The task: find the biaxial strain in the (001) plane that gives CsF (rock salt) a density of 4.41 g/cm³, within 0.02 g/cm³. We calculate with PET-MAD-S 1.6 in UPET. Our data set gives results at 0, +1.5, +3 and +4.5 % only.

We start at 0 %. The result is 4.63 g/cm³.

Our current result is too high. Because stretching a crystal usually lowers its density, we choose +3 % next. That run gives 4.42 g/cm³. The result is within the tolerance, so no further run is needed.